At which strain along [111] under uniaxial stress does the volume per atom of CdS2 (Pa-3) come to 20.84 Å³, within 0.01 Å³? This was answered with PBEsol calculations in VASP 6.6.1. Runs were possible only at 0, +1, +2 and +3 %.

The search started at 0 %, which gave 20.70 Å³. It is known that stretching a crystal usually gives it more volume. Because the current value was too low, +1 % was chosen next. It gave 20.77 Å³. From a straight line through the last two points, the target lay at about +2.0 %. A run at the nearest available setting, +2 %, returned 20.84 Å³. This was within the tolerance, and the search for 20.84 Å³ ended after three runs.